**Minimum direct gap screening across crystals of three elements**

Question: which of 15 crystals of three elements has a minimum direct gap of 0.970 eV, within 0.200 eV? The minimum direct gap is calculated with optB88-vdW in VASP, one candidate at a time. All structures had been relaxed with PBE before these calculations.

The mean atomic mass of each candidate is already known:

| candidate | mean atomic mass (u) |
|---|---|
| Ti2GeO6 (C222) | 29.4 |
| Al3GaO6 (R3) | 24.7 |
| AlBO3 (R-3c) | 17.2 |
| Na2MoO4 (Cmcm) | 29.4 |
| HfSiC2 (P6_3mc) | 57.6 |
| RbBiSe2 (R-3m) | 113.1 |
| MgZnO2 (Pmn2_1) | 30.4 |
| Ti3GeO8 (Cm) | 28.7 |
| HfSiO4 (I4_1md) | 45.1 |
| AgAu3S2 (C2/m) | 127.1 |
| GeSnO4 (Pmn2_1) | 42.6 |
| TiSiC2 (P6_3mc) | 25.0 |
| TiWO5 (Pmn2_1) | 44.5 |
| TiWO5 (Pmm2) | 44.5 |
| AlIn2N3 (P6_3mc) | 49.8 |

The selection uses a trend seen in earlier results for crystals of three elements: a higher mean atomic mass mostly comes with a smaller minimum direct gap. TiWO5 (Pmm2) is taken first. Result: 0.454 eV. Since the result falls short of the target, the search turns to Ti2GeO6, whose mean atomic mass is lower, at 29.4 u. Its result is 3.620 eV. Linear estimate from the last two points: target at a mean atomic mass of about 42.0 u. Closest remaining candidate: GeSnO4, at 42.6 u. Result: 0.810 eV. This meets the target within the tolerance, and the search among the crystals ends here.